At which strain along [001] under uniaxial stress does TiVCN (P4/mmm) reach a mean nearest-neighbour distance of 2.0860 Å, within 0.0020 Å? We answer that by running PET-OMAD-S calculations in UPET 0.3.1. The runs are limited to -2, -1, 0, +1 and +2 %, with nothing in between.

At 0 %, the result is 2.0661 Å. The value so far is too low, and we know that stretching a crystal usually moves its atoms apart. That points us to +2 %, which gives 2.0910 Å.

With the target between the runs at 0 % and +2 %, +1 % is the natural next step. It gives 2.0870 Å. That's on target: +1 % gives 2.0870 Å, and it took three runs in total. For the record, interpolation between the runs puts exactly 2.0860 Å at about +0.95 %.